**Search over biaxial strain in the (001) plane for the mean nearest-neighbour distance of Si3Sn (P-4m2)**

The biaxial strain in the (001) plane giving Si3Sn (P-4m2) a mean nearest-neighbour distance of 2.442 Å (within 0.003 Å) is sought. Each run uses PBE in CP2K. Runs are available only at -3, -1.5, 0, +1.5 and +3 %.

First run at 0 % gives 2.458 Å. The result is too high, and stretching a crystal usually moves its atoms apart. That points to −1.5 %, which was run next and gives 2.442 Å. That meets the tolerance. No further runs needed.